At which pressure does the minimum direct gap of WTeS (R3m) come to 1.30 eV, within 0.01 eV? PBE+D3(BJ) calculations in VASP 6.6.1 were used to find out. No runs could be made outside the settings 0, 1, 2 and 4 GPa.

At 0 GPa, the initial run yielded 1.43 eV. The initial setting was at one end of the range, and the result was too high. All remaining candidates lay on one side of it. The next run used 1 GPa and gave 1.39 eV. A straight line through the last two runs reached the target at about 3.2 GPa. The nearest available setting was 4 GPa, which gave 1.30 eV. The tolerance was met, and the search ended here.